We want the biaxial strain in the (001) plane at which ZrNiSi2 (Pmn2_1) has a strain normal to the plane of 1.6 %, within 0.1 %. The calculations for this are done with PBE in Quantum ESPRESSO. One practical point before we go on: calculations can be done only at -1.6, -0.8, +0.8 and +1.6 %.

The first run, at -0.8 %, gives 0.7 %.
Our result is too low, so we need to move the setting. We know that a crystal that is stretched in a plane usually gets thinner across it. That points us to -1.6 %, which gives 1.6 %.
This is close enough to 1.6 %: -1.6 % gives 1.6 %. In total, we made two runs.